One at a time, 9 crystals of space group Pmmm are calculated with PBE in FLEUR until one gives a density of states near the Fermi level of 0.46 states/eV per atom within 0.03 states/eV per atom. Geometry relaxation had been carried out with PBEsol before these calculations. Known values of mean atomic mass for all candidates are given in the following table.

| candidate | mean atomic mass (u) |
|---|---|
| Ti2SiGe | 49 |
| MnFe2Ni2Pt3 | 109 |
| CoIr3 | 159 |
| Al4CoNi2Cu | 43 |
| YTaB4 | 52 |
| Al3CuPtIr | 89 |
| AlCoNiPt | 85 |
| Na6TeC | 35 |
| Ti2AlGa | 48 |

Earlier results for crystals of space group Pmmm indicate that those with a higher mean atomic mass mostly have a higher density of states near the Fermi level, which is used to guide the search.

The first candidate, Ti2AlGa, gives a density of states near the Fermi level of 0.81 states/eV per atom. Next is Na6TeC, whose mean atomic mass of 35 u is lower. Its result is 0.26 states/eV per atom. A straight line through the last two results puts the target at a mean atomic mass of about 40 u. Closest among those left is Al4CoNi2Cu (43 u), which gives 0.46 states/eV per atom. The result matches the target of 0.46 states/eV per atom, so this crystal is the one sought.